### Which biaxial strain in the (0001) plane brings ReMoSeS3 (P3m1) to the target in-plane stress?

The aim is to find the biaxial strain in the (0001) plane at which ReMoSeS3 (P3m1) reaches an in-plane stress of 2.6 GPa, to within 0.6 GPa. We use PBE+D3(BJ) calculations, run in VASP. The workflow supports runs at -3, -1.5, +1.5 and +3 % and at no other settings.

To begin with, we calculate at +3 % and get 4.6 GPa.

With the value too high at this point, the physics helps: more stretching needs more tensile stress. Following that, the next setting is +1.5 %, which gave 2.6 GPa.

The run at +1.5 % gives 2.6 GPa, which meets the target. The search took two runs.